We want to find the biaxial strain in the (11-20) plane at which WN (WC type) has a Fermi velocity of 7.13 ×10⁵ m/s, give or take 0.01 ×10⁵ m/s. The runs use PBE in SIESTA. We can run the calculation at -1.5, -1, -0.5 and 0 %, and at no other setting.

We start at 0 % and obtain 7.04 ×10⁵ m/s. Since the first run, at the very edge of the range, fell short of the target, the search could only move one way. The run at −0.5 % followed and returned 7.09 ×10⁵ m/s. Drawing a straight line through the last two results, we expect the target at about −0.90 %. The nearest setting we can use is −1 %, and it gives 7.13 ×10⁵ m/s. That is close enough to the target of 7.13 ×10⁵ m/s, and the search stops after three runs.